# Finding the right biaxial strain in the (001) plane for a target in-plane stress of ZrRu (CsCl type)

At what biaxial strain in the (001) plane is the in-plane stress of ZrRu (CsCl type) equal to 5.749 GPa, within 1.000 GPa? We settle this with PBE calculations in VASP. In this set of calculations, runs are possible at -3, -1.5, +1.5 and +3 % and nowhere in between.

The first run, at -3 %, gives -11.515 GPa. We are too low at the moment. Recall that more stretching needs more tensile stress. Following that, we try -1.5 % next, which gives -5.369 GPa.

Drawing a straight line through the last two results, we expect the target at about +1.2 %. At +1.5 %, the nearest setting we can use, the result is 5.119 GPa. That is within the tolerance, so the search ends here after three runs.